Finding a target maximum zone-centre phonon frequency without LO shift among crystals of space group P3m1

The goal is to find, among 14 crystals of space group P3m1, one with a maximum zone-centre phonon frequency without LO shift of 261 cm⁻¹ ± 20 cm⁻¹. Each candidate is calculated with PBEsol in Quantum ESPRESSO.

Known values of bulk modulus from earlier calculations are collected here for all candidates.

| candidate | bulk modulus (GPa) |
|---|---|
| ZnBeTeSe | 63.2 |
| BaAlSiH | 53.6 |
| Ga2BP3 | 100.2 |
| Be5CdSe6 | 71.7 |
| Mg3TeSeS | 45.2 |
| MgCdHgTe3 | 39.9 |
| AlInAsP | 69.4 |
| Cd4TeS3 | 54.1 |
| Ca2AsCl | 36.2 |
| Al3Sb2As | 58.3 |
| InBP2 | 88.3 |
| AlGaInP3 | 78.2 |
| Cd2HgTeS2 | 51.6 |
| ZrNbSi | 128.4 |

Earlier results for crystals of space group P3m1 show that those with a higher bulk modulus mostly have a higher maximum zone-centre phonon frequency without LO shift. This guides the choice of the next candidate.

For BaAlSiH, the first candidate, the calculated maximum zone-centre phonon frequency without LO shift is 1238 cm⁻¹. That is too high, so a crystal with a lower bulk modulus comes next: Ca2AsCl, with a bulk modulus of 36.2 GPa. It gives 250 cm⁻¹. The search therefore ends here, with this crystal as the one sought.